# Memo: which of the crystals that contain titanium meets the wanted formation energy

The question is which of 15 crystals that contain titanium has a formation energy of -0.45 eV/atom, within 0.10 eV/atom. I calculate the formation energy with r2SCAN in the unnamed code, one candidate at a time. The candidates and their volumes per atom, taken from earlier calculations, are listed below.

```
candidate   structure  volume per atom (Å³)
Hf2TiC2N        P-3m1                  11.5
TiAl             R-3m                  16.6
Ba2HfTiSe6      Fm-3m                  27.1
Ti4Al3         P6/mmm                  16.2
TiNi           P4/mmm                  13.2
Zr2TiZn3N6       P31m                  11.8
ZrTiTa2W2        Pmma                  18.0
TiMo3C2N2       P-3m1                  10.1
Ti3CN2           C2/m                   9.7
Zr2TiSiO8        Cmmm                  10.9
Ti2NiMo        P4/mmm                  14.6
TiAg           P4/nmm                  17.1
Ti3SnO8          Immm                  10.8
Ti2N         I4_1/amd                  12.6
BaCaTi2O6         R3m                  12.3
```

Earlier results for crystals that contain titanium show that those with a larger volume per atom mostly have a higher formation energy. I used this to guide the choice. The first candidate is TiAg, with a formation energy of -0.04 eV/atom. That is too high, so the next candidate should have a smaller volume per atom. I chose Ti4Al3, whose volume per atom is 16.2 Å³. It gives -0.41 eV/atom. This crystal meets the criterion, so I stopped after two runs.